The task was to find which of 10 crystals of space group P-6m2 that contain nitrogen had an elastic constant C13 of 137.8 GPa, within 5.0 GPa. The elastic constant C13 was calculated with PBEsol in VASP for one candidate at a time.

The formation energy of each candidate was already known from earlier calculations and is listed below.

\begin{tabular}{lr}
\hline
candidate & formation energy (eV/atom) \\
\hline
Zr2TaNbN4 & -1.6102 \\
HfW5N6 & -0.3727 \\
MgZnNF & -1.3126 \\
NbMo2CN2 & -0.7681 \\
WMo3N4 & -0.5997 \\
Ti4AlSiN2 & -1.3470 \\
YNbSN2 & -1.5045 \\
TiMo2CN2 & -0.9279 \\
NbMo3N4 & -0.8078 \\
Ta2NbCN2 & -1.0277 \\
\hline
\end{tabular}

The choice of the next candidate followed earlier results for crystals of space group P-6m2 that contain nitrogen, in which a higher formation energy was mostly accompanied by a higher elastic constant C13.

MgZnNF was taken first, and its elastic constant C13 came out at 60.5 GPa.

That was too low, so a crystal with a higher formation energy came next: NbMo3N4, whose formation energy was -0.8078 eV/atom. It gave 223.0 GPa.

A linear estimate based on the last two results gave a formation energy of about -1.0725 eV/atom. Ta2NbCN2, with -1.0277 eV/atom, came nearest of the candidates left and gave 138.5 GPa.

This was the crystal in question, found after three runs.